# Determination of the biaxial strain in the (001) plane yielding a specified in-plane stress for Si3N4 (Fd-3m)

The question is at which biaxial strain in the (001) plane the in-plane stress of Si3N4 (Fd-3m) comes to 1.4 GPa, within 0.4 GPa. It was answered by calculations with CHGNet 0.3.0 using the chgnet package. Calculations can be performed only at the following settings: -1, -0.5, +0.5 and +1 %.

The first run, at −1 %, gave −4.6 GPa.

Because more stretching needs more tensile stress, a value that is too low indicates on which side the next setting should lie. Accordingly, +0.5 % was tried, with a result of 1.5 GPa. This result is within the tolerance, so the search was concluded.